## Finding the biaxial strain in the (001) plane at which Si5GeN8 (I-4) reaches a chosen minimum direct gap

Using Quantum ESPRESSO 7.5 with PBEsol, several runs were made to find the biaxial strain in the (001) plane at which Si5GeN8 (I-4) has a minimum direct gap of 3.818 eV, allowing a difference of 0.007 eV. Calculations can only be carried out at the following settings: -0.8, 0, +0.8 and +1.6 %.

Starting at 0 %, the calculated value is 3.777 eV.
Because the result is too low and the direction is not yet known, a second run is made at +1.6 %. This gives 3.671 eV.
Drawing a straight line through the last two results puts the target at about -0.62 %. The closest available setting is -0.8 %, and there the value is 3.817 eV.
Since this lies within the tolerance, no further runs are needed.

Below, the runs are shown together in one table, in the same order as they were carried out.

```
strain (%)  minimum direct gap (eV)
0                             3.777
1.6                           3.671
-0.8                          3.817
```